# Finding a crystal with a given surface energy among films that contain zinc

To find which of 12 films that contain zinc reaches a surface energy of 0.418 J/m² within 0.040 J/m², candidates are calculated in turn with r2SCAN in the unnamed code. Previous calculations supply the mean nearest-neighbour distance of all candidates, as shown in the table below.

```
candidate,crystal structure,film,mean nearest-neighbour distance (Å)
Mg2Zn4Te3S3(010),Cm,12.4 Å,2.398
MgZn2P2(11-20),P-3m1,7.8 Å,2.425
Zn2Cd2HgS5(11-20),R3m,6.0 Å,2.382
MgZn2Te3(100),Imm2,8.7 Å,2.629
Mg2ZnSe2S(100),Cmc2_1,18.5 Å,2.426
Zn2SiO4(010),Pbam,9.4 Å,1.826
SrZn2Ag(110),P4/mmm,12.1 Å,2.812
LaZnPO(100),P4/nmm,8.0 Å,2.327
Zn2Al7(10-10),P-31m,4.2 Å,2.779
Zn2CdSe3(10-10),P6_3mc,3.5 Å,2.409
TaZn2N3(100),Cmc2_1,4.9 Å,1.917
ZnCd3O4(010),C2/m,8.2 Å,2.142
```

The search is guided by a trend seen in earlier results for films that contain zinc, where a larger mean nearest-neighbour distance mostly comes with a lower surface energy. The first candidate is Zn2CdSe3(10-10), and its surface energy comes out as 0.288 J/m². The result lies below the target, so the next choice is LaZnPO(100), with a smaller mean nearest-neighbour distance of 2.327 Å. This gives 0.968 J/m². Joining the last two results with a straight line points to a mean nearest-neighbour distance of about 2.393 Å. Among those still untried, Mg2Zn4Te3S3(010) (2.398 Å) is nearest, and its result is 0.175 J/m². A straight line through the last two results puts the target at a mean nearest-neighbour distance of about 2.376 Å. Of the candidates left, Zn2Cd2HgS5(11-20) (2.382 Å) comes nearest, and it gave 0.402 J/m². The result falls within the tolerance, so this crystal is the one sought, found after four runs.